Searching crystals with the rock-salt structure for a given bulk modulus

Which of 15 crystals with the rock-salt structure has a bulk modulus of 80 GPa, within 10 GPa? Candidates are calculated one at a time, using WC in Quantum ESPRESSO 7.5. Known values of the mean nearest-neighbour distance, from earlier calculations, are as follows:

\begin{tabular}{lr}
\hline
candidate & mean nearest-neighbour distance (Å) \\
\hline
YP & 2.802 \\
GaN & 2.116 \\
ScS & 2.578 \\
KCl & 3.133 \\
TaC & 2.225 \\
GeSe & 2.784 \\
TiN & 2.106 \\
YN & 2.431 \\
NbC & 2.229 \\
YSb & 3.060 \\
InAs & 2.830 \\
ScN & 2.236 \\
PbSe & 3.051 \\
InN & 2.325 \\
VSe & 2.609 \\
\hline
\end{tabular}

The choice is guided by earlier results for crystals with the rock-salt structure. There, a larger mean nearest-neighbour distance usually means a lower bulk modulus.

First up: NbC, with a calculated bulk modulus of 318 GPa. The result exceeds the target. So the search moves to a larger mean nearest-neighbour distance, picking PbSe (3.051 Å). The result is 55 GPa. Too low. InAs, with a smaller mean nearest-neighbour distance of 2.830 Å, comes next. It yields 72 GPa. This is the crystal that was looked for. The search took three runs.